Finding the strain along [001] under uniaxial stress at which Ge2Bi2O7 (Fd-3m) reaches a set density

This search varies the strain along [001] under uniaxial stress for Ge2Bi2O7 (Fd-3m). The target density is 8.57 g/cm³, within 0.01 g/cm³. Each run is a calculation with HSE06 in VASP 6.6.1. Only the settings -1.2, 0, +1.2 and +2.4 % can be computed.

Start at 0 %. The run gives 8.61 g/cm³.

The value so far is too high. Since stretching a crystal usually lowers its density, the next setting is +1.2 %. It gives 8.57 g/cm³.

The target 8.57 g/cm³ is met within the tolerance. The search ends here.